## Matching a target maximum atomic spin moment within films that contain platinum

One at a time, candidates from 16 films that contain platinum are calculated with PBE in Quantum ESPRESSO, until one shows a maximum atomic spin moment of 0.786 μB within 0.100 μB.

The following values of density of states near the Fermi level come from earlier calculations on the candidates.

```
candidate,crystal structure,film,DOS within 0.2 eV of the Fermi level (states/eV per atom)
NiPt2Mo(100),–,"9 Å, Ni at the surface",1.163
CoNi3PdPt(100),–,"13 Å, Pd at the surface",1.389
MnPt3(111),Cu3Au type,4.5 Å,1.173
Fe3CoPt(0001),–,"8 Å, Pt at the surface",0.855
Ni2Pt(100),Immm,5.3 Å,1.931
CoNiPt(010),Imm2,9.1 Å,1.297
Ni2Pt3(001),–,"10 Å, Ni at the surface",1.513
NiPdPt2(110),Pmmm,4.5 Å,1.811
FeNi3Pt2(110),–,"12 Å, Fe at the surface",1.272
Ni3Pt2Si(110),–,"12 Å, Si at the surface",1.139
Ni3Pt(111),Cu3Au type,4.2 Å,1.834
Ni5Pt2(110),–,"9 Å, Pt at the surface",1.716
MnPtSb(110),half-Heusler,8.8 Å,0.390
Fe3Co2Pt(110),P4/mmm,5.9 Å,0.872
CoNiPt2(110),Pmmm,6.5 Å,1.339
MnFeCoPt(110),P4mm,6.1 Å,0.636
```

Among films that contain platinum, a higher density of states near the Fermi level has mostly gone with a smaller maximum atomic spin moment in earlier results, and the search uses this as a guide.

Starting with Fe3Co2Pt(110), the maximum atomic spin moment comes out at 3.010 μB. To bring the value down, a crystal with a higher density of states near the Fermi level is chosen: Ni2Pt3(001), at 1.513 states/eV per atom. It gives 0.960 μB. A linear estimate places the target at a density of states near the Fermi level of about 1.567 states/eV per atom. The nearest candidate still available is Ni5Pt2(110), with 1.716 states/eV per atom, and its result is 0.788 μB. That matches the target of 0.786 μB, and the search stops with this crystal.